For WTe2 (single layer), the biaxial strain in its plane is to be found at which the electron affinity equals 3.72 eV within 0.02 eV. To this end, a series of calculations is performed in VASP with LAK. Runs were possible at -0.8, 0, +0.8 and +1.6 % only, and the discussion below is confined to these settings.

The search begins at +1.6 %, where the result is 3.84 eV. With the initial run placed at the end of the range and its result lying above the target, every remaining candidate setting lies on a single side. Of these, 0 % is taken next, and it gives 3.61 eV.

A straight line through the last two results reaches the target at about +0.77 %. The nearest available setting is +0.8 %, which gives 3.73 eV. This is sufficiently close to the target value of 3.72 eV, and the search ends here.